Using VASP 6.6.1 with PBEsol, we vary the biaxial strain in the (11-20) plane for GaN (wurtzite) until its density comes to 6.25 g/cm³, within 0.01 g/cm³. The setting can take the values -1.6, -0.8, 0, +0.8 and +1.6 %, and runs at intermediate settings are not possible.

The search begins at 0 %, which gives 6.12 g/cm³. The current result is too low, and stretching a crystal usually lowers its density. The search accordingly continues with -0.8 % and obtains 6.19 g/cm³. A linear estimate from the last two runs puts the target near -1.49 %. We run at -1.6 %, the closest available setting, and obtain 6.25 g/cm³. The result is close enough to 6.25 g/cm³, and no further runs are needed.